We have 11 crystals of space group R-3m and want the one whose elastic constant C44 is 12.29 GPa, within 2.00 GPa. Each candidate gets its own PET-OMat-S calculation in UPET 0.3.1, one after another.

From earlier calculations we already know the mean nearest-neighbour distance of each candidate, which is listed here:

\begin{tabular}{lr}
\hline
candidate & mean nearest-neighbour distance (Å) \\
\hline
GaAuTe2 & 2.9176 \\
LiFe6Si4 & 2.3996 \\
Ca10As5Br4Cl & 2.9839 \\
InCuTe2 & 2.8712 \\
Hf2SiC & 2.4144 \\
Al2Cu5Rh & 2.4897 \\
MnAl2Pt4Ru & 2.5812 \\
Li2ZnAg4Pb & 2.7313 \\
CoCuSi4 & 2.3262 \\
Al4Pb & 2.8828 \\
In2Ni3Cu3 & 2.5908 \\
\hline
\end{tabular}

Among earlier results for crystals of space group R-3m, those with a larger mean nearest-neighbour distance mostly have a lower elastic constant C44, so that is what guides the choice here.

The first calculation is for MnAl2Pt4Ru, and the result is 14.71 GPa.

The result is too high, so a crystal with a larger mean nearest-neighbour distance comes next: In2Ni3Cu3, with a mean nearest-neighbour distance of 2.5908 Å. It gives 22.81 GPa.

The rule of thumb let us down with In2Ni3Cu3, whose result moved away from the target. The mean nearest-neighbour distance is only part of the picture, and we continue. We're above the target, so we pick Li2ZnAg4Pb, whose mean nearest-neighbour distance of 2.7313 Å is larger. That gives 12.19 GPa.

So this is the crystal we were looking for.